Of 14 crystals that contain sodium, we looked for one with a band gap of 0.408 eV to within 0.080 eV, calculating the band gap with LDA (VWN) in FLEUR for one candidate at a time. All structures had first been relaxed with PBEsol.

The mean atomic mass was already known for each candidate and is listed below.

| candidate | mean atomic mass (u) |
|---|---|
| Ba3Na3BiP2 (P-6) | 84 |
| NaAgSe (P4/nmm) | 70 |
| NaAuTe (P6_3/mmc) | 116 |
| Na9Sb2P (Immm) | 40 |
| NaCrO2 (R-3m) | 27 |
| NaMgSb (P4/nmm) | 56 |
| NaH (rock salt) | 12 |
| NaMgAs (P4/nmm) | 41 |
| Na3AuO (Pm-3m) | 56 |
| KNaSe (P4/nmm) | 47 |
| NaPbI3 (cubic perovskite) | 122 |
| Na2CaOF2 (P4/mmm) | 23 |
| Na2TaNbO6 (P4/mmm) | 42 |
| NaAuSe (P4/nmm) | 100 |

The choice was guided by earlier results for crystals that contain sodium: a higher mean atomic mass mostly went with a smaller band gap.

First, KNaSe was calculated and gave 1.869 eV. The value exceeded the target, so we moved to a higher mean atomic mass and took NaAuSe (100 u), which gave 0.000 eV. From a straight line through the two latest results, the target lay near a mean atomic mass of 88 u. We took Ba3Na3BiP2, at 84 u, and obtained 0.432 eV. This crystal was the one sought, which ended the search.